The question was which of 13 crystals that contain gold had a mean nearest-neighbour distance of 2.844 Å, within 0.020 Å. We calculated the mean nearest-neighbour distance one candidate at a time, with r2SCAN+rVV10 in VASP 6.6.1. The table below lists the known mean atomic mass of each candidate.

```
candidate,structure,mean atomic mass (u)
NiAu2PtSi4,Pm,95.01
AuCl3,P2_1/c,75.83
InAuSb2,P3m1,138.83
Ni2AuSn,Heusler,108.27
K3AuO,Pm-3m,66.05
LiAuSn,P6_3/mmc,107.54
GaAuIN,R3m,101.90
ScAuTe2,P-3m1,124.28
CuAu2Sn,Heusler,144.05
BeAu2SiC2,P-6m2,75.84
NbAu3,P4/mmm,170.95
AuPd,R-3m,151.69
AuPt,P4/mmm,196.03
```

The choice followed earlier results for crystals that contain gold. In these, the mean nearest-neighbour distance was mostly larger where the mean atomic mass was higher.

We started with NbAu3. It gave 2.879 Å. That was too high. So a crystal with a lower mean atomic mass came next: AuPd, with 151.69 u. It gave 2.824 Å. This was the one. It met the target of 2.844 Å, and the search ended after two runs.